Adjusting strain along [010] under uniaxial stress to reach a chosen uniaxial stress in Hf5W3Si6Ge2 (Pmm2)

Using UPET with PET-OMAD-S, the search determines the strain along [010] under uniaxial stress at which the uniaxial stress of Hf5W3Si6Ge2 (Pmm2) equals 1.91 GPa, within a tolerance of 0.20 GPa. Calculations are limited to a fixed set of settings, namely -2.4, -1.2, +1.2 and +2.4 %.

The first run, at -2.4 %, gives -2.92 GPa. It is known that more stretching needs more tensile stress. With the value so far too low, the workflow continues on the side this indicates and calculates -1.2 %, which yields -1.33 GPa. A linear estimate based on the last two runs gives about +1.2 %, and the run at the nearest available setting, +1.2 %, results in 1.43 GPa. Since the last change helped but fell short, the setting is pushed further to +2.4 %. The result there is 2.53 GPa. The search ends without a setting that satisfies the tolerance. Its best result comes from +1.2 %, at 1.43 GPa. Since the target of 1.91 GPa falls between the values for the adjacent settings +1.2 % and +2.4 %, a linear estimate between them puts the matching setting near +1.7 %.